For ZrTiPb2O6 (P4/mmm), the question is which pressure gives a volume per atom of 12.66 Å³, with a tolerance of 0.02 Å³. The runs use r2SCAN+rVV10 in the unnamed code. Calculations are available only at 0, 2.5, 5 and 7.5 GPa.

The search begins at 5 GPa, which gives 12.82 Å³. So far the value is too high. It is known that pressure lowers the volume per atom, and this points to 7.5 GPa as the next setting. The calculation there gives 12.67 Å³. Since the value is now within the tolerance, no further runs are needed. The search took two runs in all.